We want to find the biaxial strain in the (001) plane at which Cu4SbAs (P4mm) has a density of 7.82 g/cm³, to within 0.01 g/cm³. The calculations use PBE in Quantum ESPRESSO. Keep in mind that the runs are limited to 0, +0.75, +1.5 and +2.25 %.

The first run, at 0 %, gives 8.01 g/cm³. The current value is too high. From physics, stretching a crystal usually lowers its density, so the search moves on to +0.75 %. The result is 7.94 g/cm³. Going by a straight line through the two latest runs, the target sits at about +2.04 %. We run at +2.25 % and obtain 7.82 g/cm³. That is within the tolerance, so the search ends here after three runs.

All runs so far, listed in the order they were done:

```
strain (%)  density (g/cm³)
0                      8.01
0.75                   7.94
2.25                   7.82
```